**Finding the biaxial strain in the (0001) plane that gives Al2GaIn2N5 (R3m) the wanted volume per atom**

So here's the problem: for Al2GaIn2N5 (R3m), what biaxial strain in the (0001) plane gives a volume per atom of 12.370 Å³, to within 0.040 Å³? We'll work it out with PET-OMAD-S+D3(BJ) calculations in UPET. Runs exist for -2.4, -1.2, 0, +1.2 and +2.4 %. Those are the only settings we can pick from.

We start at +2.4 % and get 12.807 Å³. The value so far is too high. We know that stretching a crystal usually gives it more volume, so the next setting should lie on the side that corrects this. That points to +1.2 %, which gives 12.588 Å³. A straight line through the last two results hits the target at roughly 0.0 %. The nearest setting to that is 0 %, which gives 12.370 Å³. This result is within the tolerance, which ends the search.